Search among crystals that contain tin for a wanted band gap

The task was to find which of 10 crystals that contain tin had a band gap of 0.406 eV, within 0.100 eV. The band gap was calculated with MS2 in VASP for one candidate at a time. All structures used here had first been relaxed with r2SCAN.

The table below gives the mean atomic mass of every candidate, which was known beforehand.

```json
[
  {"candidate": "Ni2AuSn3", "structure": "P6_3/mmc", "mean atomic mass (u)": 111.7},
  {"candidate": "LiNi3Cu3Sn", "structure": "Amm2", "mean atomic mass (u)": 61.5},
  {"candidate": "Ag3Sn4", "structure": "Amm2", "mean atomic mass (u)": 114.1},
  {"candidate": "Mg2GeSnO6", "structure": "R3", "mean atomic mass (u)": 33.6},
  {"candidate": "Ge3SnTe4", "structure": "Cm", "mean atomic mass (u)": 105.9},
  {"candidate": "Ge3SnS4", "structure": "Pmmm", "mean atomic mass (u)": 58.1},
  {"candidate": "NaLaHfSnO6", "structure": "I-4", "mean atomic mass (u)": 55.5},
  {"candidate": "GeSn", "structure": "R-3m", "mean atomic mass (u)": 95.7},
  {"candidate": "Zn2SnO4", "structure": "Pbam", "mean atomic mass (u)": 44.8},
  {"candidate": "MnSnO3", "structure": "R-3", "mean atomic mass (u)": 44.3}
]
```

Among crystals that contain tin, earlier results indicated that the band gap was mostly smaller where the mean atomic mass was higher. The search was guided by this.

Ni2AuSn3 was taken first, and its band gap came out at 0.000 eV.

The result was below the target, and we moved to a lower mean atomic mass with Ge3SnTe4 (105.9 u), which gave 0.424 eV.

This was the crystal we had been looking for, and the search ended there.